Which of 11 crystals that contain silicon has a Debye temperature of 419 K, within 10 K? The Debye temperature is calculated with PBE in VASP, one candidate at a time. The mean nearest-neighbour distance of each candidate is known from earlier calculations and is listed below.

```
candidate   structure  mean nearest-neighbour distance (Å)
LuNbSi2O8       I-4m2                                 1.72
HfTiSiGeO8      I-4m2                                 1.76
GeSiC2          P-4m2                                 1.93
Ni2SiGe          Pmm2                                 2.37
Ni2RuSi6       I4/mmm                                 2.37
Al2Ga2SiO8       C2/m                                 1.83
Si2Ge3Sn        I-4m2                                 2.48
Hf2SiSnO8          P2                                 1.92
Si4GeSn          Imm2                                 2.44
ZrSiN2O          P2_1                                 1.76
Nb2SiN         P4/mmm                                 2.40
```

Earlier results for crystals that contain silicon show that a larger mean nearest-neighbour distance mostly comes with a lower Debye temperature. This trend guides the choice of candidates.

Candidate 1 is Nb2SiN, and the result is 515 K.

The result is too high. The next candidate, Si2Ge3Sn, has a larger mean nearest-neighbour distance (2.48 Å) and gives 360 K.

A straight line through the last two results puts the target at a mean nearest-neighbour distance of about 2.45 Å. Of the remaining candidates, Si4GeSn comes nearest (2.44 Å) and gives 427 K.

This crystal therefore meets the criterion, and the search stops after three runs.